Using rev-vdW-DF2 in VASP 6.6.1, we calculate the minimum direct gap of 9 sheets that contain tin one by one until a value of 1.2 eV, within 0.1 eV, turns up.

The table below lists the mean nearest-neighbour distance for each candidate, taken from earlier calculations.

| candidate | form | mean nearest-neighbour distance (Å) |
|---|---|---|
| MgSnO2 | single layer | 2.0661 |
| PtSnS4 | single layer | 2.4341 |
| Ge6Sn2Se5S3 | 2 layers | 2.5419 |
| MoSnO5 | 2 layers | 1.8771 |
| InSnSbTe4 | single layer | 3.0362 |
| Sn2SeS3 | 3 layers | 2.6169 |
| HfSn2SeS5 | single layer | 2.5734 |
| GeSnPCl | single layer | 2.5196 |
| SnBiSbS4 | parallel, S over Sb | 2.7839 |

Among sheets that contain tin, a larger mean nearest-neighbour distance has mostly gone with a smaller minimum direct gap in earlier results, and this guides which candidate we try. Candidate one: SnBiSbS4. Result: 0.6 eV. The result is below the target, which points to a crystal with a smaller mean nearest-neighbour distance. For GeSnPCl, with a mean nearest-neighbour distance of 2.5196 Å, the value obtained is 1.4 eV. A linear estimate based on the last two results gives a mean nearest-neighbour distance of about 2.5857 Å. The closest remaining candidate, HfSn2SeS5 with 2.5734 Å, gives 1.2 eV. HfSn2SeS5 meets the target with 1.2 eV, after three runs.